Using PBEsol in the unnamed code, we calculate the ionisation energy of one candidate at a time, looking among 16 films with (110) faces that contain fluorine for one that gives 7.202 eV within 0.100 eV. The following table collects the band gap of each candidate from earlier calculations.

```
candidate	crystal structure	film	band gap (eV)
KF(110)	rock salt	3.8 Å	4.953
BaSrF4(110)	–	8 Å, Ba at the surface	5.523
Cs3AlF6(110)	Fm-3m	13.0 Å	5.150
Cs2PtBr4F2(110)	–	8 Å, F at the surface	1.657
Cs2PtH3F3(110)	Fmm2	12.4 Å	2.492
SrF2(110)	fluorite	4.1 Å	5.952
SrPbF4(110)	–	8 Å, Pb at the surface	4.394
SrGeF6(110)	Fm-3m	8.9 Å	4.579
K2NaAlF6(110)	Fm-3m	5.7 Å	5.496
LiF(110)	rock salt	21.3 Å	6.232
Cs2SiF6(110)	Fm-3m	12.5 Å	6.570
MgF2(110)	rutile	16.4 Å	5.934
K2SiF6(110)	Fm-3m	5.7 Å	6.924
CdF2(110)	fluorite	9.5 Å	2.810
Li2VO2F(110)	C2/m	7.9 Å	0.466
HfNF(110)	half-Heusler	9.1 Å	3.132
```

For films with (110) faces that contain fluorine, earlier results suggest that a larger band gap usually goes with a higher ionisation energy. This helps us decide which candidate to try.

Our first calculation is for SrF2(110), with a result of 7.088 eV. To bring the value up toward the target, we try Cs2SiF6(110), with a larger band gap of 6.570 eV. The result is 7.787 eV. To bring the value down toward the target, we try LiF(110), with a smaller band gap of 6.232 eV. The result is 7.186 eV. This lies within the tolerance, so the search ends with this crystal.